**Determining the pressure needed for a given density of Si3Ge2 (Cm)**

Our question concerns Si3Ge2 (Cm): for which pressure is its density equal to 3.407 g/cm³, within a tolerance of 0.006 g/cm³? We answer it by calculation, using tblite 0.8.0 with GFN1-xTB. The available settings are limited to 0, 1, 2 and 3 GPa, and the answer must be sought among these.

To begin with, we try 0 GPa, and the result is 3.330 g/cm³. The current value is too low. From physics we expect the following: pressure raises the density. Following this, we continue with 2 GPa and obtain 3.410 g/cm³. This is within the tolerance of the target, so the search ends here after two runs. Interpolating between the calculated points, we expect exactly 3.407 g/cm³ at about 1.92 GPa.